## Tuning the density of GeSn3O8 (Pmmm) by biaxial strain in the (010) plane

At which biaxial strain in the (010) plane does the density of GeSn3O8 (Pmmm) come to 6.621 g/cm³, within 0.010 g/cm³? Calculations with PBEsol in VASP 6.6.1 answer this. Runs are available only at the following settings: -1, -0.5, 0, +0.5 and +1 %.

The first calculation is done at 0 % and comes out at 6.673 g/cm³. At this point the value is too high. We know that stretching a crystal usually lowers its density. Following that, the next choice is +1 %, and the result is 6.568 g/cm³. Drawing a straight line through the last two results puts the target near +0.50 %. The closest setting on offer is +0.5 %, and it gives 6.620 g/cm³. The result lies within the tolerance, and the search is finished.